## Screening crystals that contain zirconium by maximum zone-centre phonon frequency without LO shift: a guide for beginners

The task is to pick out, from 11 crystals that contain zirconium, one that has a maximum zone-centre phonon frequency without LO shift of 205 cm⁻¹ within 20 cm⁻¹. We calculate the maximum zone-centre phonon frequency without LO shift for a single candidate at a time with PBEsol, run in the unnamed code. For each candidate we also know the volume per atom from previous calculations. These values are collected in the following table.

| candidate | structure | volume per atom (Å³) |
|---|---|---|
| Zr3Ag | I4/mmm | 20.49 |
| ZrTiPb2O6 | Amm2 | 13.47 |
| Zr8Mo4CN3 | P-3m1 | 15.64 |
| ZrHf2TaN4 | P3m1 | 11.22 |
| ZrSnO3 | R3m | 14.45 |
| ZrO2 | Pca2_1 | 11.22 |
| ZrGeO4 | I4_1/a | 10.40 |
| ZrHfMo4 | F-43m | 17.67 |
| Zr3CN | R-3 | 14.57 |
| BaZr2PbO6 | Fm-3m | 14.41 |
| Zr3Si3N8 | P-6 | 13.50 |

We can let earlier results guide the search. Among crystals that contain zirconium, those with a larger volume per atom have mostly shown a lower maximum zone-centre phonon frequency without LO shift. The first candidate is ZrTiPb2O6, and the calculation gives a maximum zone-centre phonon frequency without LO shift of 788 cm⁻¹. Since the result is too high, the next candidate should have a larger volume per atom. Zr3Ag, at 20.49 Å³, gives 192 cm⁻¹. This crystal therefore meets the target of 205 cm⁻¹ within the tolerance, and the search stops after two runs.